The question is at which pressure the lattice parameter a of NiPtSi2 (Pmn2_1) reaches 3.4568 Å, within 0.0030 Å. I answer it with PBE calculations in SIESTA. My calculations are restricted to the settings 0, 3, 6, 9 and 12 GPa, so I cannot evaluate any value in between.

Run 1 is at 0 GPa. It gives 3.5248 Å. So far the value is too high. It is known that pressure usually shortens the lattice parameters. I therefore choose 6 GPa as the next setting and obtain 3.4859 Å. The value moved toward the target without reaching it, so I continue to 12 GPa. It gives 3.4560 Å. This is close enough to 3.4568 Å, so no further run is needed.